Sought is the biaxial strain in the (001) plane at which Li2O (antifluorite) has a mean nearest-neighbour distance of 2.0076 Å, within 0.0020 Å. Calculations with PBEsol in Quantum ESPRESSO are used. The settings available for runs are limited to -2, -1, 0, +1 and +2 %.

The calculation at 0 % yields 1.9842 Å. It is known that stretching a crystal usually moves its atoms apart. With the current value too low, +2 % was therefore chosen next, and 2.0081 Å was obtained. The target of 2.0076 Å is thus met within the tolerance, and the search is concluded after two runs.